In this example, the question is at which strain along [0001] under uniaxial stress the volume per atom of TaNb2C3 (R32) reaches 11.84 Å³, within 0.02 Å³. To answer it, we run calculations with PET-MAD-S 1.6 in UPET 0.3.1. For this question, the allowed settings are -1.5, 0, +1.5 and +3 %. A run at any other setting is not possible.

Our first try is at −1.5 %, and it gives 11.53 Å³. So far the value is too low. Since stretching a crystal usually gives it more volume, the next setting should lie on the side this points to, so we try +1.5 %. It gives 11.75 Å³. Next, we draw a straight line through the last two points. It meets the target near +2.7 %, so we run at +3 %, the closest setting, and get 11.84 Å³. Here the result matches the target of 11.84 Å³ within the tolerance, and the search ends.